At which biaxial strain in the (0001) plane does the band gap of Al2O3 (R-3c) come to 8.335 eV, within 0.030 eV? This is found out here by a series of calculations with HSE06@PBE, carried out in GPAW 26.7.0. The crystal structures used here had been relaxed beforehand with a different method, PBE. Calculations can be run only at the following settings: -3.6, -2.4, -1.2 and 0 %.

A value of 7.686 eV is found in the first run, which is made at 0 %. The search was started at an extreme setting, and the result came out too low. Only one direction is left open. With -2.4 %, the next run yields 8.165 eV. If a straight line is drawn through the last two results, the target is reached at about -3.3 %. The run is made at the nearest available setting, -3.6 %, and gives 8.352 eV. The result is close enough to the target, 8.335 eV, and no further runs are needed. In total, three runs were made.